## Which of the crystals that contain cobalt has the mean nearest-neighbour distance we are after?

Which of 14 crystals that contain cobalt has a mean nearest-neighbour distance of 2.586 Å, within 0.020 Å? To find out, we calculate the mean nearest-neighbour distance with PBEsol in VASP, one candidate at a time.

What we already know is the mean atomic mass of each crystal:

| candidate | structure | mean atomic mass (u) |
|---|---|---|
| Fe2Co3Pt3 | P4mm | 109.2 |
| MnCoSb4 | P2/m | 100.2 |
| CoRu | P4/mmm | 80.0 |
| CoPd4PtSi3 | Pm | 84.9 |
| AlCo4Ni2Pt | R-3m | 71.9 |
| CoHS2 | Cmcm | 31.0 |
| Ti2MnCo | P4/mmm | 52.4 |
| Co2SeS | P-6m2 | 57.2 |
| Co2PtIr | C2/m | 126.3 |
| FeCoNiCu | Pmn2_1 | 59.3 |
| CoNi4Pd5 | P-6m2 | 82.6 |
| MnCo2NiB4 | Pm | 34.3 |
| AlCoIr2 | P3m1 | 117.6 |
| CoAsS | P2_13 | 55.3 |

The choice is guided by a pattern seen earlier in crystals that contain cobalt. Those whose mean atomic mass is higher mostly have a larger mean nearest-neighbour distance.

MnCoSb4 goes first, and its mean nearest-neighbour distance comes out at 2.534 Å. The result is below the target, so we turn to a crystal with a higher mean atomic mass, namely AlCoIr2 (117.6 u), which gives 2.514 Å. So AlCoIr2 went the wrong way. The rule of thumb does not always hold, and the mean atomic mass is only part of the picture. Since the value falls short, we look for a higher mean atomic mass and choose Co2PtIr, with 126.3 u. Its result is 2.576 Å. That settles it: this crystal is the one we were after.